**Selecting crystals that contain lead by their minimum direct gap**

The aim was to find which of 15 crystals that contain lead has a minimum direct gap of 1.397 eV, within 0.100 eV. Candidates were calculated one after another using LDA in SIESTA.

Earlier calculations provide the mean nearest-neighbour distance for every candidate. These values are given in the following table.

| candidate | mean nearest-neighbour distance (Å) |
|---|---|
| Ba2PbAs2 (Cmc2_1) | 2.973 |
| Pb2SeS (P4/nmm) | 2.949 |
| CdPbS2 (P-4m2) | 2.599 |
| CdPb4Se5 (I4/mmm) | 2.888 |
| SnPbO3 (P4mm) | 2.131 |
| HfAl2PbO6 (P4/mmm) | 1.963 |
| Mg5PbSe3S3 (Cm) | 2.490 |
| HgPb3S4 (R-3m) | 2.858 |
| TiSnPb2O6 (P4/mmm) | 2.119 |
| Pb2TeS (Pm) | 2.902 |
| SrPbSe2 (R-3m) | 3.059 |
| ZrPbN2 (R-3m) | 2.340 |
| PbBi6S10 (R-3m) | 2.799 |
| SnPbF4 (P4/nmm) | 2.273 |
| CdPbS2 (P3m1) | 2.580 |

Among crystals that contain lead, a larger mean nearest-neighbour distance mostly goes with a smaller minimum direct gap, according to earlier results. We use this to guide the search.

1. For the first candidate, Ba2PbAs2, the minimum direct gap came out as 0.559 eV.
2. The value was too low. The next candidate, CdPbS2 (P3m1), has a smaller mean nearest-neighbour distance of 2.580 Å, and it gave 1.718 eV.
3. Drawing a straight line through the last two results gives a mean nearest-neighbour distance of about 2.689 Å for the target. We chose CdPbS2 (P-4m2), at 2.599 Å, and obtained 1.303 eV.

It is therefore the crystal that was looked for. The search required three runs.